One of 12 crystals of three elements is to be identified whose bulk modulus comes to 227.82 GPa, within 6.00 GPa. The candidates are calculated in turn with PBEsol in the unnamed plane-wave code.

Values of the volume per atom are available for every candidate from prior calculations. They are given in the table.

| candidate | volume per atom (Å³) |
|---|---|
| YHf2B6 (R-3m) | 10.4 |
| LuAuO2 (P6_3/mmc) | 15.4 |
| MgGeN2 (I-42d) | 11.8 |
| Ga2In3N5 (Imm2) | 13.7 |
| BeAgN (P2_1/c) | 11.5 |
| ZrHf2N4 (R3m) | 13.1 |
| TiPdSi (P4/nmm) | 15.2 |
| ZnNiSn2 (P-3m1) | 18.7 |
| SrVP2 (I4/mmm) | 18.9 |
| Ga2InAs3 (P6_3mc) | 24.5 |
| GeSn2N4 (I-42d) | 12.7 |
| Ni2SnBi (P-3m1) | 17.7 |

In earlier results for crystals of three elements, the volume per atom and the bulk modulus mostly move in opposite directions, a larger volume per atom corresponding to a lower bulk modulus. This trend directs the search. The search begins with Ni2SnBi. Its bulk modulus is 116.63 GPa. The value lies below the target. Choosing a smaller volume per atom, the next candidate is YHf2B6 at 10.4 Å³, giving 229.97 GPa. The crystal sought has thereby been found, after two runs in total.